Which of the 12 crystals that contain gallium has a mean nearest-neighbour distance of 2.102 Å, to within 0.030 Å? Calculations with PBE in GPAW answer this, taking one candidate at a time. The mean atomic mass of each candidate, known beforehand, is given in the table.

```
candidate,structure,mean atomic mass (u)
YGaN2,P-4m2,46.7
Ga3InTe4,I422,104.3
GaIn,R-3m,92.3
Ga3AsP2,Cmc2_1,57.7
GaAuSeS,I2_12_12_1,94.4
GaTlBiI,P6_3mc,152.5
Ga2In4Sb3As3,P-4m2,99.1
AlGaO3,R3c,28.9
GaInCu2Se4,I-42m,78.4
YScGaN3,P3m1,40.9
Al2Ga2InSb5,Imm2,91.7
AlGa5BiAs5,P3m1,79.9
```

Among crystals that contain gallium, a higher mean atomic mass has in earlier results mostly gone with a larger mean nearest-neighbour distance. The choice of candidates follows this rule.

The first candidate is Al2Ga2InSb5, with a mean nearest-neighbour distance of 2.703 Å. The result exceeds the target. The next candidate has a lower mean atomic mass: AlGaO3 (28.9 u), giving 1.910 Å. A linear estimate gives about 44.1 u for the mean atomic mass required. Among the candidates not yet calculated, YGaN2 is closest at 46.7 u. Its result is 2.101 Å. The tolerance is met, and this crystal is the one looked for. The search took three runs.